Matching a required minimum direct gap within a set of crystals of space group Pm

Target: a minimum direct gap of 0.86 eV, within 0.10 eV, among 9 crystals of space group Pm. Each candidate is calculated with r2SCAN+rVV10 in VASP 6.6.1, one after the other. These calculations start from structures relaxed with another method, PBE. The known mean atomic mass of the candidates is as follows.

| candidate | mean atomic mass (u) |
|---|---|
| YAlGa2N4 | 38.9 |
| Cd2Pb2Se3S | 113.5 |
| TaVO5 | 44.6 |
| Zn2Pb2Se3S | 101.8 |
| GaAl3N4 | 25.8 |
| SiGeSn2O8 | 38.8 |
| ZrHfTi2O8 | 41.1 |
| Cu2H2SO | 29.5 |
| KLiH2O2 | 13.3 |

Among crystals of space group Pm, a higher mean atomic mass mostly goes with a smaller minimum direct gap, according to earlier results. This guides the choice of candidates.

For YAlGa2N4, the first candidate, the result is 2.36 eV. To lower the result, the search moves to a higher mean atomic mass, choosing Zn2Pb2Se3S (101.8 u). Its result is 0.97 eV. The linear estimate from the last two results is a mean atomic mass of about 106.8 u. The closest remaining candidate is Cd2Pb2Se3S, with 113.5 u. It gives 0.88 eV. The value meets the target 0.86 eV within the tolerance, so this crystal is the result of the search.